Target: an ionisation energy of 6.0 eV, with a tolerance of 0.1 eV. Candidates: 11 films that contain indium. Each is calculated in turn with PBE+D3 in SIESTA. Before these calculations, the structures were relaxed with PBEsol. The table below lists the band gap for each candidate, taken from earlier calculations.

```
candidate        crystal structure                     film  band gap (eV)
GaInP2(11-20)                 P3m1                    8.0 Å          1.728
Al2GaInSb4(010)                 Cm                    8.8 Å          0.747
Al2In3As5(100)                Imm2                    4.2 Å          1.732
GaIn3P4(11-20)                 R3m                    8.2 Å          1.377
In5SbAs4(100)                I-4m2                    8.8 Å          0.824
Ga4InN5(10-10)                   –  14 Å, In at the surface          0.635
AlInO3(11-20)                  R3c                   10.3 Å          1.901
Cs2InAgF6(110)               Fm-3m                   12.7 Å          2.262
GaIn2As3(11-20)               P3m1                    8.4 Å          1.113
In5BiSb4(11-20)                R3m                    4.6 Å          1.115
Ga2InSb2P(010)                Imm2                    4.3 Å          0.317
```

We choose candidates with one rule in mind: in earlier results for films that contain indium, those with a larger band gap mostly had a higher ionisation energy.

First up is AlInO3(11-20), which gives 6.6 eV. The value is above the target. A smaller band gap is therefore sought, and GaIn3P4(11-20) (1.377 eV) is calculated next, giving 5.1 eV. The linear estimate from the last two results points to a band gap near 1.691 eV. The nearest remaining crystal is GaInP2(11-20) (1.728 eV), which gives 5.3 eV. Because the result is too low, Al2In3As5(100) is calculated next. Its band gap of 1.732 eV is larger, and it yields 5.3 eV. The search ends here without a match. Going by the results so far and the rule that guided the search, the crystal we want should have a band gap between 1.732 eV and 1.901 eV, but none of the untried candidates falls in that range. The closest result came from AlInO3(11-20), at 6.6 eV.